Finding the right strain along [11-20] under uniaxial stress for a target density in Si5SnC6 (P3m1)

At which strain along [11-20] under uniaxial stress does the density of Si5SnC6 (P3m1) come to 4.020 g/cm³, within 0.007 g/cm³? I tried to answer this with GFN1-xTB calculations in tblite. The settings available to me were limited to -3, -1.5, 0, +1.5 and +3 %.

The first calculation, at 0 %, comes out at 3.955 g/cm³.

So far the value was too low. It is well established that stretching a crystal usually lowers its density, so the next setting to try was -3 %, and it gave 4.025 g/cm³.

This falls within the tolerance, and I stopped there.